Among 9 point defects in crystals that contain zinc, the aim is to find one with a change in volume per atom of 0.36 %, within 0.04 %. The change in volume per atom is calculated with PBE+D3 in SIESTA, one candidate at a time.

Earlier calculations give the distance to the site's neighbours of each candidate. The values are listed below.

```
candidate  crystal structure                                            defect  mean distance to neighbours (Å)
HgZnTe2               P6_3mc                                             25% P                             2.44
ZnO                 wurtzite                                          6.25% Al                             1.82
MgZn3O4                I-42m                        Al-doped, cell of 32 atoms                             1.83
MgZn4O5                I-4m2                                            20% Cl                             2.57
Mg2Zn3O5                 R3m                                           6.67% N                             1.97
LiZnP           half-Heusler                                          6.25% Ga                             2.52
Zn2SeS                   R3m                                           14.3% P                             2.32
ZnTe                wurtzite  5.56% Ga, +1% biaxial strain in the (0001) plane                             2.77
Ba2ZnN2                 Immm      10% C, −1% biaxial strain in the (100) plane                             1.86
```

Among point defects in crystals that contain zinc, the distance to the site's neighbours and the change in volume per atom mostly rise together, according to earlier results. The search uses this relation. The search starts with Mg2Zn3O5 with 6.67% N, which gives 0.04 %. The target lies above this value. The next crystal should have a larger distance to the site's neighbours, and HgZnTe2 with 25% P, at 2.44 Å, is chosen. Its result is -10.03 %. Contrary to the expected trend, HgZnTe2 with 25% P takes the value further from the target. This shows that the distance to the site's neighbours is not the only factor. The search continues. Since the result is too low, a candidate with a larger distance to the site's neighbours is chosen. ZnTe with 5.56% Ga has a distance to the site's neighbours of 2.77 Å and gives 0.35 %. This crystal meets the target of 0.36 % within the tolerance. Three runs were needed in total.